Using SCAN in VASP, we calculate the density of 11 crystals of space group Pmmm one at a time until one reaches 12.33 g/cm³, within 0.30 g/cm³.

For each candidate, the mean atomic mass is known in advance, as the following table shows.

| candidate | mean atomic mass (u) |
|---|---|
| Pd2Pt2SiGe | 117 |
| Al3Ni | 35 |
| Ru3W | 122 |
| GeSnO4 | 43 |
| HfTi3Si4 | 54 |
| Pd2Pt2GeSn | 132 |
| SiGeSn2O8 | 39 |
| TiNbSi2 | 49 |
| HfTiSi2 | 71 |
| TiVSi2 | 39 |
| SnSiO4 | 35 |

Within crystals of space group Pmmm, those with a higher mean atomic mass have in earlier results mostly shown a higher density, so the mean atomic mass serves as a guide when choosing among the candidates.

1. We start with Al3Ni and obtain a density of 4.23 g/cm³.
2. As this falls short, the next choice is Ru3W, whose mean atomic mass of 122 u is higher, and its result is 14.44 g/cm³.
3. Since the result is above the target, we turn to a crystal with a lower mean atomic mass, namely HfTiSi2 (71 u). It gives 7.39 g/cm³.
4. Drawing a straight line through the last two results, we expect the target near a mean atomic mass of 107 u. The closest remaining candidate is Pd2Pt2SiGe (117 u), which yields 12.51 g/cm³.

We have therefore found the crystal in question and can stop here.